Locating a target band gap among crystals of space group C222

Among 9 crystals of space group C222, one with a band gap of 2.6 eV, within 0.2 eV, is sought. Candidates are calculated one at a time with r2SCAN in VASP 6.6.1. Before these calculations, the structures were relaxed with PBE.

Each candidate's mean atomic mass, known beforehand, is given below.

| candidate | mean atomic mass (u) |
|---|---|
| ZrHfW2O8 | 63.8 |
| Hf2TiWSi8 | 67.8 |
| Hf3TiO8 | 59.3 |
| Cd10TeSe8S | 95.8 |
| Si2SnO6 | 30.1 |
| ZrHfGe2O8 | 45.2 |
| NbSi4Ge6Sn | 63.3 |
| ZrTi3O8 | 30.2 |
| ZrSi2O6 | 27.0 |

For crystals of space group C222, earlier results show that a higher mean atomic mass mostly goes with a smaller band gap, and this guides the choice. The calculation for ZrHfW2O8, taken first, yields 0.0 eV. This result is too low, so a crystal with a lower mean atomic mass is taken next: ZrTi3O8, with a mean atomic mass of 30.2 u. It gives 2.6 eV. The crystal sought is thus found, its value meeting the target of 2.6 eV within the tolerance.